The search covers 9 crystals that contain hafnium and seeks a volume per atom of 22.715 Å³, within 0.400 Å³. Each step is one PBEsol calculation in VASP 6.6.1.

Each candidate's mean atomic mass, known in advance, is given below.

| candidate | structure | mean atomic mass (u) |
|---|---|---|
| HfNbRu2N4 | P3m1 | 66.20 |
| Sr3Hf2NbO9 | P-3m1 | 57.12 |
| Mg2HfO4 | Imma | 41.59 |
| Hf2Te2HF3 | Fmmm | 83.77 |
| SrHfS3 | P3m1 | 72.46 |
| Zr2HfTi3Al2Ni | Amm2 | 68.58 |
| Hf2SiN4 | Cc | 63.01 |
| Zr2HfTi5N4 | Amm2 | 54.69 |
| HfV2WSi4 | Pm | 72.07 |

Guide: among crystals that contain hafnium, earlier results link a higher mean atomic mass with a larger volume per atom in most cases.

The search starts with HfNbRu2N4, which gives 12.157 Å³. Since the value is too low, the next candidate has a higher mean atomic mass: Hf2Te2HF3, with 83.77 u. Result: 22.530 Å³. That is the crystal we were looking for, found after two runs.